**Finding the pressure at which KCdF3 (cubic perovskite) reaches a target lattice parameter a**

At what pressure does KCdF3 (cubic perovskite) reach a lattice parameter a of 4.14 Å, within 0.01 Å? Calculations with LDA in the unnamed code can answer that, as follows. Runs can be set up at 0, 3, 6 and 12 GPa, but not at any setting other than these.

The first run, at 6 GPa, gives 4.21 Å.

The value so far is too high. Since pressure usually shortens the lattice parameters, the next setting to try is 12 GPa, which gives 4.14 Å.

That falls within the tolerance around the target, which ends the search.